Question for this entry: at which volume per atom does the pressure of MgSn (rock salt) come to 2.6 GPa (within 0.3 GPa)? I answer it with PBEsol runs in VASP 6.6.1. Runs are possible at 24.538, 28.274, 28.506 and 29.584 Å³ and at no other setting.

First setting tried: 29.584 Å³. Result: -4.3 GPa. The current value is too low, and a smaller volume means a higher pressure. That points me to 28.274 Å³, which came out at -3.2 GPa.

Right direction, not far enough. Next is 24.538 Å³, further on, which gives 2.4 GPa. Close enough to 2.6 GPa. Search done.